The question is at which biaxial strain in the (0001) plane the mean nearest-neighbour distance of TiGeC2 (P6_3mc) reaches 2.0313 Å, within 0.0020 Å. I answer it with PBEsol calculations in CP2K. For this check, calculations are possible at -0.8, 0, +0.8 and +1.6 % only, and I cannot add intermediate settings.

Starting point: 0 %, with a result of 2.0108 Å. It is known that stretching a crystal usually moves its atoms apart. The value I have is too low, so I stepped to +0.8 % on the appropriate side and obtained 2.0216 Å. The straight line through the last two results meets the target at about +1.52 %. At +1.6 %, the closest setting, the result is 2.0313 Å. This is close enough to the target of 2.0313 Å, and the search ends after three runs.

Below is a summary of each run mentioned so far, kept in the order they were made.

<table>
<tr><th>strain (%)</th><th>mean nearest-neighbour distance (Å)</th></tr>
<tr><td>0</td><td>2.0108</td></tr>
<tr><td>0.8</td><td>2.0216</td></tr>
<tr><td>1.6</td><td>2.0313</td></tr>
</table>